Finding the biaxial strain in the (001) plane that gives Ga3AlN4 (Pm) the mean nearest-neighbour distance we want

To find the biaxial strain in the (001) plane at which the mean nearest-neighbour distance of Ga3AlN4 (Pm) comes to 1.929 Å (within 0.001 Å), I did a series of PBE calculations with VASP. Keep in mind that the calculations can only be done at -2.25, -1.5, -0.75 and 0 %.

At 0 %, the first result was 1.935 Å. With the current value too high, and given that stretching a crystal usually moves its atoms apart, the sensible next step was -1.5 %. It produced 1.922 Å.

Going by a straight line through the last two points, about -0.69 % should hit the target. The nearest setting, -0.75 %, gave 1.929 Å. With that, the target of 1.929 Å is met within the tolerance, and the search is done.